### Search among crystals of space group P-4m2 that contain nitrogen for a specified value of the band gap

Which of 10 crystals of space group P-4m2 that contain nitrogen has a band gap of 1.23 eV, to within 0.10 eV, is determined by calculating one candidate after another with G0W0@PBE in ABINIT 10.8.3. The geometries were not relaxed in these calculations but had been optimized earlier with PBEsol. Known values of the mean atomic mass are collected for every candidate in the table below.

```
candidate  mean atomic mass (u)
GaInN2                       53
ScAlN2                       25
KTiCuN2                      36
CsLiSnN2                     57
AlBN2                        16
YAlN2                        36
GaAlN2                       31
YGaN2                        47
RbTiCuN2                     45
InAlN2                       42
```

Earlier results for crystals of space group P-4m2 that contain nitrogen show that those with a higher mean atomic mass mostly have a smaller band gap. This was used to guide the choice of candidates.

The calculation for GaAlN2, chosen as the first candidate, gives 4.05 eV. Since the value is too high, the search moves to a higher mean atomic mass. For CsLiSnN2, with 57 u, 1.17 eV is obtained. As this value lies within the tolerance of the target, the search among the crystals was concluded with this candidate.